The surface energy of 9 films with (111) faces is calculated one by one with MACE-MPA-0 (MACE 0.3.16) until one reaches 2.208 J/m² within 0.070 J/m². From earlier calculations, mean nearest-neighbour distance is already available for each candidate:

| candidate | crystal structure | film | mean nearest-neighbour distance (Å) |
|---|---|---|---|
| PdRu3(111) | Cu3Au type | 8.7 Å | 2.62 |
| MnBe3(111) | Cu3Au type | 7.4 Å | 2.18 |
| NiSi2(111) | fluorite | 15.6 Å | 2.33 |
| Pd(111) | fcc | 17.9 Å | 2.80 |
| K(111) | bcc | 16.6 Å | 4.57 |
| K2PtCl6(111) | Fm-3m | 17.3 Å | 2.60 |
| Cs2TeI6(111) | Fm-3m | 6.7 Å | 3.23 |
| Cu3Pt(111) | Cu3Au type | 4.3 Å | 2.59 |
| Mg2Si(111) | antifluorite | 18.3 Å | 2.72 |

Guide for the search: in earlier results for films with (111) faces, surface energy mostly falls as mean nearest-neighbour distance rises, a larger mean nearest-neighbour distance going with a lower surface energy.

Start with NiSi2(111): 1.139 J/m². Below target, so smaller mean nearest-neighbour distance next: MnBe3(111), mean nearest-neighbour distance 2.18 Å, gives 2.216 J/m². This is the crystal sought. Search closed.